We are given 8 crystals that contain silicon and wish to find one whose minimum direct gap lies within 0.100 eV of 3.019 eV. The minimum direct gap is computed for a single candidate at a time, with revPBE+D3(BJ) in GPAW 26.7.0. The crystal structures had been relaxed beforehand with PBEsol. For every candidate the mean atomic mass is known beforehand, as listed here.

\begin{tabular}{lrr}
\hline
candidate & structure & mean atomic mass (u) \\
\hline
ZnSiO3 & Cm & 28.29 \\
Si3Ge2SnN8 & C2 & 32.88 \\
ZnSiO3 & Pnma & 28.29 \\
SiGePb2O8 & P-4m2 & 53.59 \\
ZnSiO3 & R-3 & 28.29 \\
SiGeO4 & P-42\_1m & 27.45 \\
Si3GeO8 & C2/m & 23.74 \\
SiGeSn2O8 & P-4m2 & 38.84 \\
\hline
\end{tabular}

Among crystals that contain silicon, a higher mean atomic mass has mostly gone with a smaller minimum direct gap in earlier results, and this guides which candidate to try.

For the first candidate, Si3Ge2SnN8, we obtain a minimum direct gap of 2.544 eV. The target has not been reached, and so the next choice is ZnSiO3 (Cm), with a lower mean atomic mass (28.29 u). This gives 1.000 eV. The result for ZnSiO3 (Cm) moved away from the target, against the rule of thumb, so the mean atomic mass is not all that counts. The search goes on. Since the value is too low, we choose Si3GeO8, with a lower mean atomic mass of 23.74 u, and obtain 3.727 eV. Drawing a straight line through the two most recent results, we expect the target near a mean atomic mass of 24.92 u. The closest remaining candidate is SiGeO4, at 27.45 u, which yields 3.045 eV. So this is the crystal we were seeking, and no further candidates need be examined.